Setting the biaxial strain in the (0001) plane so that Cd2HgTe2Se (P3m1) has the required mean nearest-neighbour distance

We seek the biaxial strain in the (0001) plane at which Cd2HgTe2Se (P3m1) has a mean nearest-neighbour distance of 2.7320 Å (tolerance 0.0010 Å). The mean nearest-neighbour distance is calculated with PBEsol, using VASP 6.6.1. Only -0.75, 0, +0.75 and +1.5 % may be used as settings for the runs.

The first run, at -0.75 %, gives 2.7184 Å. So far the result is too low, and stretching a crystal usually moves its atoms apart. This points to 0 %, where we obtain 2.7252 Å. Linearly, the target would lie at about +0.75 %. The closest setting available is +0.75 %. It gives 2.7320 Å. That is close enough to the target, so we stop here.